For LiNbO3 (R-3), we look for the pressure at which the lattice parameter a comes to 5.100 Å, allowing a deviation of 0.007 Å. Each run uses PET-OMAD-S in UPET 0.3.1. Calculations are available only at the following settings: 0, 4, 8 and 12 GPa.

The first run, at 4 GPa, gives 5.145 Å. Recall that pressure usually shortens the lattice parameters. The value so far being too high, the next run takes 8 GPa, and the result is 5.100 Å. With this result inside the tolerance, the search ends after two runs.